**Finding a crystal with a target volume per atom among crystals of four elements**

Among 12 crystals of four elements, find one with a volume per atom of 11.604 Å³ (tolerance 1.000 Å³). Calculations: PET-OMat-S in UPET 0.3.1, one candidate per run. Candidates and their known mean atomic mass:

| candidate | mean atomic mass (u) |
|---|---|
| AuPtGe2Sn6 (P1) | 125 |
| MgPb2SeS2 (Imm2) | 97 |
| HgGeB2C (Pmn2_1) | 61 |
| Cd2Hg2Te3Se (P3m1) | 136 |
| TaNbAl12W2 (Pmmm) | 60 |
| MgCd2HgTe4 (Amm2) | 120 |
| MgZn2Cd3Te6 (P3m1) | 105 |
| ZrHfTiN3 (P3m1) | 60 |
| BaCaMg4Bi4 (P2/m) | 111 |
| ZrSi3Ge2C2 (Pm) | 43 |
| Sc3AlIn2N6 (Cm) | 40 |
| ZnCoNiO4 (Imma) | 35 |

Among crystals of four elements, those with a higher mean atomic mass have mostly had a larger volume per atom in earlier results. That guides which candidate to try.

AuPtGe2Sn6 goes first and gives a volume per atom of 23.997 Å³. Since the value is too high, the next candidate is MgPb2SeS2, whose mean atomic mass is lower (97 u). Result: 25.190 Å³. That went against the rule of thumb: MgPb2SeS2 is further from the target, so more than the mean atomic mass matters. Since the value is too high, the next candidate is ZrSi3Ge2C2, whose mean atomic mass is lower (43 u). Result: 15.357 Å³. Too high. A lower mean atomic mass should help, so ZnCoNiO4 (35 u) comes next and yields 10.097 Å³. A straight line through the last two results puts the target at a mean atomic mass of about 37 u. Closest among those left is Sc3AlIn2N6 (40 u), which gives 11.552 Å³. This crystal fits, so the search stops.